At what biaxial strain in the (001) plane does the minimum direct gap of CsSnI2Br (P4/mmm) come to 0.449 eV, within 0.010 eV? Calculations with LAK in VASP answer this. The crystal structures were relaxed beforehand with r2SCAN. The computed data cover only the settings -1.5, -0.75, 0, +0.75 and +1.5 %.

A first calculation at 0 % yields 0.551 eV. To learn which way lowers the value, which is too high, a second run at +0.75 % follows, with 0.599 eV. By a straight line through the two latest runs, the target lies at about -1.59 %, so -1.5 % is next, giving 0.448 eV. This meets the target within the tolerance and concludes the search.

The following table lists all runs in chronological order.

```
strain (%)  minimum direct gap (eV)
0                             0.551
0.75                          0.599
-1.5                          0.448
```